**Search for the strain along [0001] under uniaxial stress that gives Ta3WC4 (R-3m) a target uniaxial stress**

The question is at which strain along [0001] under uniaxial stress the uniaxial stress of Ta3WC4 (R-3m) reaches 4.30 GPa, within 0.90 GPa. Calculations with PBEsol in VASP 6.6.1 answer it. The set of accessible settings is limited to -2, -1, +1 and +2 %.

The search starts at +2 %. The result is 8.77 GPa. The current value is too high. It is known that more stretching needs more tensile stress. The next setting is chosen on that basis. The run uses -1 %. It gives -4.56 GPa.

A linear estimate from the last two runs gives about +1.0 %. The closest setting available is +1 %. The run there gives 4.49 GPa. The condition is fulfilled. No further runs are needed.

All runs from this protocol are collected in the following table. They appear in the order of execution.

| strain (%) | uniaxial stress (GPa) |
|---|---|
| 2 | 8.77 |
| -1 | -4.56 |
| 1 | 4.49 |